## Searching crystals of two elements for a wanted effective electron mass

The goal is an effective electron mass of 0.73 mₑ, within 0.04 mₑ. The candidates are 10 crystals of two elements. We calculate them one after the other with GLLB-SC, using GPAW. The crystal structures were relaxed beforehand with another method, r2SCAN+D3(BJ).

Earlier calculations provide one more number per candidate, the band gap. See the table.

\begin{tabular}{lrr}
\hline
candidate & structure & band gap (eV) \\
\hline
PBr2 & P-1 & 3.293 \\
InSe & P-6m2 & 1.012 \\
H2S & P4\_2nm & 7.651 \\
GaSe & P6\_3mc & 1.736 \\
GaSe & P-6m2 & 1.755 \\
TeCl2 & rutile & 1.956 \\
HfCl4 & P2/c & 6.356 \\
GaS & P-6m2 & 2.738 \\
PbI2 & P6\_3mc & 3.785 \\
CuI & P4/nmm & 3.143 \\
\hline
\end{tabular}

Among crystals of two elements, the effective electron mass is mostly larger where the band gap is larger. This is known from earlier results. We choose candidates with it in mind. Candidate 1 is PBr2. We get an effective electron mass of 1.18 mₑ. The result is too high, so we go to a smaller band gap. The next candidate is TeCl2 (band gap 1.956 eV). We get 0.76 mₑ. So this crystal is the one we wanted. We stop.